Runs with WC in SIESTA were used to locate the share of Cu replaced by Ag at which the shear modulus of CuI (zinc blende) equals 7.0 GPa to within 0.2 GPa. Calculations can only be done at 0, 25, 50, 75 and 100 %.

The first run, at 0 %, gives 12.7 GPa.

The opening run was at the limit of the settings and gave too high a value. All other settings are therefore on the same side, and 50 % came next. It returned 6.9 GPa.

That meets the target within the tolerance, and the search ends there.

The runs, interpolated, place exactly 7.0 GPa at around 49.1 %.